We determine, with r2SCAN calculations in VASP, the biaxial strain in the (001) plane that brings the density of Ti3VSi8 (Amm2) to 4.239 g/cm³ within 0.007 g/cm³. Calculations are available only at -2.4, -1.6, -0.8 and 0 %.

A first calculation at 0 % gives 4.192 g/cm³. The value so far is too low. Since stretching a crystal usually lowers its density, the next setting is -0.8 %, which gives 4.236 g/cm³. With this result inside the tolerance, the search is complete after two runs.